### Finding the biaxial strain in the (0001) plane that gives Si5GeN8 (R-3m) a chosen mean nearest-neighbour distance

For Si5GeN8 (R-3m) I look for the biaxial strain in the (0001) plane at which the mean nearest-neighbour distance comes to 1.822 Å, within 0.002 Å, using SevenNet-0+D3(BJ) calculations in SevenNet 0.13.0. I can only run the calculation at 0, +0.8, +1.6 and +2.4 %, so I will restrict the search to these settings.

I begin at +1.6 %, which gives 1.835 Å. The value so far is too high. Since stretching a crystal usually moves its atoms apart, I move to +0.8 %, which gives 1.826 Å. Right direction, too small a step. Moving on to 0 %, I find 1.817 Å. I end the search without a match. Settings 0 % and +0.8 % bracket 1.822 Å, yet both miss it by more than the tolerance. I report +0.8 %, the closer one, with 1.826 Å, and note that linear interpolation puts the target near +0.44 %.